Target: an ionisation energy of 5.787 eV ± 0.040 eV for Zn2Cd2TeS3 (P3m1). Setting varied: thickness of a film with (11-20) faces. Method: r2SCAN, run in the unnamed code. The geometries come from a prior relaxation with PBEsol. Only the settings 4, 6.1, 8.1 and 10.1 Å are available for runs.

At 4 Å the first run gives 6.240 eV.

An extreme setting was tried first, and its value is too high. The search therefore moves to the remaining side, starting with 8.1 Å, which yields 5.637 eV.

The runs at 4 Å and 8.1 Å bracket the target. A run at 6.1 Å, between them, gives 5.782 eV.

This lies within the tolerance of the target, so no further run is needed. Total: three runs.